Problem: at which biaxial strain in the (010) plane does the mean nearest-neighbour distance of NbWSi4 (Amm2) reach 2.5957 Å, to within 0.0020 Å? This is answered by calculations with PET-OMAD-S in UPET. Calculations can only be run at the following settings: -1.2, 0, +1.2 and +2.4 %.

We start at 0 % and obtain 2.5831 Å. At present the value is too low. It is known that stretching a crystal usually moves its atoms apart, so the search moves to +1.2 %. This gives 2.5957 Å. That is close enough to the target, so we stop here.